Among 17 crystals that contain gallium, which one has a band gap of 0.84 eV, to within 0.20 eV? Candidates are calculated one after the other with GLLB-SC in GPAW. The crystal structures used in these calculations had previously been relaxed with PBEsol. The mean atomic mass is already known for each candidate and is listed in the following table.

```
candidate	mean atomic mass (u)
Sc2GaInO6 (R3)	37.0
GaIn2P3 (Imm2)	65.4
GaIn2P3 (I-4m2)	65.4
AlGa2P3 (P3m1)	43.2
YGaO3 (C2/m)	41.3
AlGaO3 (R-3)	28.9
Ga3SbAsP (Imm2)	72.8
ScGa2InO6 (P-3m1)	39.5
Al3GaSb4 (P-43m)	79.7
BaLiGaP2 (I-4m2)	55.2
Ga4As3P (Pmm2)	66.8
Al2GaAs3 (P3m1)	58.1
Al2GaN3 (P-3m1)	27.6
YScGaN3 (Cm)	40.9
Ga2O3 (R-3c)	37.5
GaInP2 (P-4m2)	61.6
AlGa2N3 (I-4m2)	34.7
```

Earlier results for crystals that contain gallium show that those with a higher mean atomic mass mostly have a smaller band gap. This relation is used to guide the choice of candidates.

For YScGaN3, the first crystal considered, the calculation gives 2.40 eV. Since the result exceeds the target, the next candidate should have a higher mean atomic mass. BaLiGaP2, at 55.2 u, is selected and yields 1.37 eV. A linear estimate from the two most recent results puts the target near a mean atomic mass of 62.6 u. The nearest remaining candidate is GaInP2 (61.6 u), which yields 1.85 eV. Contrary to expectation, the result for GaInP2 is further from the target. The mean atomic mass alone does not account for the behaviour, and the search continues. Since the result exceeds the target, the next candidate should have a higher mean atomic mass. Ga3SbAsP, at 72.8 u, is selected and yields 0.74 eV. This crystal meets the criterion, and no further candidates need to be examined.